### Looking among films that contain chlorine for a given ionisation energy

Among 9 films that contain chlorine, we look for one with an ionisation energy of 6.73 eV, to within 0.10 eV. Each candidate is calculated in turn with LDA, using GPAW 26.7.0.

For each candidate the mean nearest-neighbour distance is known from earlier calculations, and the values are as follows.

```
candidate        crystal structure                     film  mean nearest-neighbour distance (Å)
NaTiAsCl(11-20)                R3m                    7.0 Å                                2.565
Cs2GeCl6(111)                Fm-3m                   11.4 Å                                2.555
CsAgGeCl6(111)                   –  11 Å, Ag at the surface                                2.434
CsCl(110)                CsCl type                   16.8 Å                                3.414
CsCuGeCl6(111)                   –  11 Å, Cu at the surface                                2.312
Ba2PCl(11-20)                 R-3m                   11.4 Å                                3.068
LiCl(110)                rock salt                   12.6 Å                                2.416
RbKCl2(110)                 P4/mmm                    6.3 Å                                3.048
CsICl2(11-20)                 R-3m                    9.0 Å                                2.764
```

For films that contain chlorine, earlier results suggest that where the mean nearest-neighbour distance is larger, the ionisation energy is mostly lower. That points us toward the next candidate.

First we calculate RbKCl2(110) and obtain 6.23 eV. Too low. The next candidate, CsICl2(11-20), has a smaller mean nearest-neighbour distance of 2.764 Å and gives 5.83 eV. Contrary to the rule of thumb, CsICl2(11-20) took us further from the target. The mean nearest-neighbour distance alone does not decide the outcome, and we carry on. Since the value is too low, we pick a candidate with a smaller mean nearest-neighbour distance. That is Cs2GeCl6(111), at 2.555 Å, which yields 6.70 eV. With this crystal the target of 6.73 eV is met, and the search ends after three runs.